Our question is which of 12 crystals of space group P4/mmm has a mean nearest-neighbour distance of 2.7045 Å, allowing a tolerance of 0.0500 Å. We calculate the mean nearest-neighbour distance with r2SCAN in GPAW, one candidate after another. The table below gives the mean atomic mass of each candidate, a value we already know before the search begins.

```
candidate   mean atomic mass (u)
Sr3Zr2PbO9                    53
NaLiCl2                       25
ZnAgH2                        44
Ge4Se3S                       70
SrPb                         147
Al2Rh                         52
GaH2F                         23
CuPt                         129
CsSnIBr2                     108
LiMgH2                         8
SrCaPCl                       49
TiAl2PbO6                     41
```

Earlier work on crystals of space group P4/mmm shows a trend that helps here, since a higher mean atomic mass tends to come with a larger mean nearest-neighbour distance. Following this trend, we can pick the next candidate more sensibly. The first candidate is GaH2F, and the calculation gives a mean nearest-neighbour distance of 1.7745 Å. The result is too low. Following our rule, we turn to CsSnIBr2, which has a higher mean atomic mass of 108 u, and obtain 3.2056 Å. A linear estimate from the last two results gives a mean atomic mass of about 78 u. The closest remaining candidate is Ge4Se3S, at 70 u. The result is 2.7415 Å. With this result we have found the crystal we were after, and no further calculations are needed. In total, the search for 2.7045 Å took three runs.